The question considered is which of 12 crystals of four elements reaches a band gap of 2.277 eV, with a tolerance of 0.200 eV. The band gap is computed candidate by candidate, with WC in Quantum ESPRESSO. Prior to these calculations, all structures had been relaxed using PBEsol.

The following table gives the known mean atomic mass for all candidates.

```
candidate    structure  mean atomic mass (u)
MnFe2Ni5Pd4       Pmm2                 73.81
Cs2GeSnCl6      P4/mmm                 66.99
NaLi7HfO6           P1                 23.07
HfFe2PbO6           R3                 59.34
CoNi2PdB4           Pm                 40.75
CoNiPtRu          P4mm                103.44
BaTi2PbO6         Amm2                 53.63
BaCaTi2O6        Fm-3m                 36.91
ScAlGaN3          I4mm                 30.61
ZrHfGe2O8          I-4                 45.25
HfNb2Mo2N5        I4mm                 62.62
SrSnCO            P3m1                 58.59
```

Among crystals of four elements, a higher mean atomic mass has mostly gone with a smaller band gap in earlier results, and the search uses this as a guide.

1. The first candidate is NaLi7HfO6, with a band gap of 4.753 eV.
2. The value is above the target. Next comes a crystal with a higher mean atomic mass: SrSnCO, at 58.59 u. Its result is 0.361 eV.
3. A straight line through the last two results puts the target at a mean atomic mass of about 43.09 u. Of the remaining candidates, ZrHfGe2O8 comes nearest (45.25 u) and gives 4.039 eV.
4. A linear estimate from the last two results places the target near a mean atomic mass of 51.64 u. The closest remaining candidate is BaTi2PbO6, at 53.63 u, which yields 2.267 eV.

BaTi2PbO6 gives 2.267 eV, which meets the target of 2.277 eV, after four runs.